The aim was to find the biaxial strain in the (100) plane that brings the minimum direct gap of GeO2 (rutile) to 0.891 eV, within 0.010 eV. The calculations used PBE in FLEUR MaX-R8.1. Calculations are available only at 0, +0.8, +1.6 and +2.4 %.

The first run, at 0 %, gave 1.182 eV. The search began at an extreme setting. That run gave a value above the target. All remaining candidates therefore lie on one side. The next run, at +0.8 %, gives 1.066 eV.

Since the last step moved toward the target without reaching it, we went on to +1.6 %. This gave 0.973 eV. From the last two runs, a linear estimate puts the target at about +2.31 %. The run at the nearest setting, +2.4 %, yielded 0.891 eV. This lies within the tolerance of the target value. No further runs are needed.